The task is to find the biaxial strain in the (111) plane at which the density of VPt3 (Cu3Au type) reaches 18.488 g/cm³, within 0.010 g/cm³. We answer it with MEAM calculations in LAMMPS. Here the available settings are -1.5, -1, -0.5 and 0 %, and results exist for no others.

A first calculation at 0 % yields 18.303 g/cm³. As the value we have is too low, we use the fact that stretching a crystal usually lowers its density to decide where to go next. This points to -1 %, for which the calculation gives 18.482 g/cm³. The result agrees with 18.488 g/cm³ to within the tolerance, and no further runs are needed.